Strain along [010] under uniaxial stress needed to reach a target transverse strain for MoP2 (C2/m)

For MoP2 (C2/m), runs with MACE-MPA-0 in MACE search for the strain along [010] under uniaxial stress that brings the transverse strain to -0.231 %, within 0.050 %. At settings other than -2, -1, +1 and +2 %, no runs can be done.

At -1 %, the first run gives 0.252 %. The value so far is too high. Since a crystal that is stretched in one direction usually shrinks across it, the next run moves to +2 %, which gives -0.477 %. By a linear estimate, the target lies at about +1.0 %. Running at the nearest setting, +1 %, yields -0.240 %. This falls within the tolerance, so the search for -0.231 % ends with three runs.